The task is to find the strain along [110] under uniaxial stress at which Ni2Pt (I4/mmm) has a volume per atom of 12.646 Å³, to within 0.004 Å³. The calculations use PBE in VASP 6.6.1. The choice of settings is limited to -1.6, -0.8, 0, +0.8 and +1.6 %.

The first run, at +1.6 %, gives 12.673 Å³. The value so far is too high. Since stretching a crystal usually gives it more volume, the next run uses 0 %. It gives 12.627 Å³.

The linear estimate from the last two runs is about +0.66 %. We use the closest setting, +0.8 %, and get 12.649 Å³. This meets the target of 12.646 Å³ within the tolerance, and the search stops.